Among 8 crystals that contain germanium, a crystal is sought whose effective hole mass equals 1.302 mₑ to within 0.090 mₑ. Candidates are calculated one after the other with r2SCAN in the unnamed plane-wave code. Earlier calculations provide the band gap for each candidate, as given in the following table.

```
candidate    structure  band gap (eV)
Si4Ge5Sn         I-4m2          0.440
Zr4PdPt3Ge4      P-43m          1.084
Zn2SiGeAs4         I-4          0.987
HfTiGe2O8         Immm          2.015
SiGe6O8          F-43m          2.795
Si2Ge3Sn            Cm          0.423
Zn4SiGe3O12         R3          2.874
Si3Ge11            R3m          0.664
```

Within crystals that contain germanium, earlier results show a larger effective hole mass mostly accompanying a larger band gap, which guides the selection.

For Zn2SiGeAs4, the first candidate, the calculated effective hole mass is 0.163 mₑ.

The result lies below the target. Moving to a larger band gap, the next candidate is HfTiGe2O8, at 2.015 eV, and it gives 1.744 mₑ.

This is too high, so a crystal with a smaller band gap is taken next: Zr4PdPt3Ge4, whose band gap is 1.084 eV. It gives 0.393 mₑ.

After three runs, no crystal satisfying the criterion has been found. The results obtained and the rule that directed the search indicate a band gap in the range from 1.084 eV to 2.015 eV for the wanted crystal. No candidate that has not yet been tried lies in this range. The nearest value recorded is 1.744 mₑ, for HfTiGe2O8.